The question addressed here is at which biaxial strain in the (100) plane the volume per atom of PbTiO3 (Amm2) reaches 12.91 Å³, within 0.02 Å³, and calculations with Quantum ESPRESSO at the PBE level are used to answer it. In practice this question can only be addressed at -3, -2, -1 and 0 %, since these are the only settings at which runs are possible.

The opening run is made at 0 % and returns 13.06 Å³. The result so far was too high, and since stretching a crystal usually gives it more volume, the next run used -1 %, which gave 12.90 Å³. Since this meets the target of 12.91 Å³ within the tolerance, the search ended here, having required two runs in all.